### Exercise: choosing among crystals that contain tungsten by density

Problem: 8 crystals that contain tungsten are candidates for a density of 12.90 g/cm³, within 0.40 g/cm³. We calculate them one by one with PBEsol in the unnamed plane-wave code. The table below lists the mean atomic mass of each candidate, known in advance.

```json
[
  {"candidate": "W6Si2Ge", "structure": "P-62m", "mean atomic mass (u)": 137},
  {"candidate": "HfRuWC", "structure": "P-6m2", "mean atomic mass (u)": 119},
  {"candidate": "NaWO3", "structure": "cubic perovskite", "mean atomic mass (u)": 51},
  {"candidate": "NiW", "structure": "P4/mmm", "mean atomic mass (u)": 121},
  {"candidate": "Na2WO4", "structure": "spinel", "mean atomic mass (u)": 42},
  {"candidate": "TiWSiC3", "structure": "P3m1", "mean atomic mass (u)": 49},
  {"candidate": "Ta4WMo5", "structure": "P4/mmm", "mean atomic mass (u)": 139},
  {"candidate": "Li2WSiO6", "structure": "P4/m", "mean atomic mass (u)": 32}
]
```

Use the trend found earlier for crystals that contain tungsten: a higher mean atomic mass mostly means a higher density.

Candidate 1 is NiW, which gives 15.55 g/cm³. The result is above the target, so we move to a lower mean atomic mass and take HfRuWC, at 119 u. Result: 14.56 g/cm³. To bring the value down, we choose a lower mean atomic mass. TiWSiC3 has 49 u and gives 6.85 g/cm³. This is too low, so a crystal with a higher mean atomic mass comes next: NaWO3, with a mean atomic mass of 51 u. It gives 7.27 g/cm³. After four runs, the search for 12.90 g/cm³ stops without a match. The results and the search rule require a mean atomic mass between 51 u and 119 u, and none of the remaining candidates lies in that interval. The nearest value found was 14.56 g/cm³, for HfRuWC.